Among 9 crystals of space group Cm that contain phosphorus, we looked for one with a minimum optical phonon frequency of 74 cm⁻¹, allowing 3 cm⁻¹, and evaluated the candidates one by one with PET-MAD-S 1.6 in UPET. The table below lists the volume per atom of each candidate, as known from earlier calculations.

```
candidate    volume per atom (Å³)
In4Sb3P                     32.41
AlGaSbP                     24.49
Al5SbAs3P                   23.61
AlGa2P2N                    16.82
Ga2In4As3P3                 25.13
Al6Sb3As2P                  25.66
SrHfP6                      19.44
Al6GaAs6P                   22.55
WMoAsP3                     15.38
```

In earlier results for crystals of space group Cm that contain phosphorus, the minimum optical phonon frequency was mostly lower where the volume per atom was larger. The search uses this as a guide.

A first calculation for AlGa2P2N yields a minimum optical phonon frequency of 120 cm⁻¹. Since the result is too high, we chose Al5SbAs3P, whose volume per atom is larger at 23.61 Å³, and obtained 70 cm⁻¹. A linear estimate from the last two results points to a volume per atom of about 23.07 Å³. Among those left, Al6GaAs6P (22.55 Å³) is closest, with a result of 72 cm⁻¹. This lies within the tolerance around the target of 74 cm⁻¹, so this crystal is the one sought, found after three runs.